# Target mean nearest-neighbour distance for Cu2O (Pn-3m) and the biaxial strain in the (001) plane that gets there

For Cu2O (Pn-3m), at which biaxial strain in the (001) plane does the mean nearest-neighbour distance come to 1.8690 Å within 0.0007 Å? This is settled by PBE calculations in Quantum ESPRESSO. The set-up allows 0, +1.5, +3 and +4.5 % only, so any answer has to come from one of these.

At 0 % the calculation returns 1.8607 Å. +1.5 % was chosen next because stretching a crystal usually moves its atoms apart and the last value was too low. It comes out at 1.8620 Å.

Right direction, too short a step. Moving on to +4.5 % gives 1.8706 Å. Between +1.5 % and +4.5 % the value passes the target, so +3 % is tried next. Result: 1.8671 Å. Closing this one unmatched. +4.5 % is the closest result (1.8706 Å), but like its neighbour it sits outside the tolerance. Since 1.8690 Å lies between the results for +3 % and +4.5 %, a straight-line estimate puts it at about +3.8 %.